### Searching among crystals of space group P-3m1 that contain rhodium for a crystal with a chosen formation energy

The aim is to find which of 12 crystals of space group P-3m1 that contain rhodium has a formation energy of -0.385 eV/atom, within 0.060 eV/atom, calculating one candidate at a time with MACE-MPA-0 in MACE.

Earlier calculations already provide volume per atom for all candidates, summarised in this table.

```
candidate	volume per atom (Å³)
In3Rh2	19.924
Rh3Mo2	14.774
Al3RhIr2	13.608
Al3RhRu2	13.553
Li2AlRhO4	11.272
Al3Rh2Ru	13.497
Li2InRhO4	13.154
Rh3Si2	14.108
Li2GaRhO4	11.892
Al3Rh2Ir	13.567
Rb4AuRhC4	26.669
NiRh2	13.290
```

Among crystals of space group P-3m1 that contain rhodium, a larger volume per atom has mostly gone with a higher formation energy in earlier results, and the choice here follows this.

A first calculation on Li2InRhO4 yields -1.475 eV/atom. Too low. Next is In3Rh2, whose volume per atom of 19.924 Å³ is larger, with a result of -0.393 eV/atom. The search is complete after two runs, since this crystal meets the target.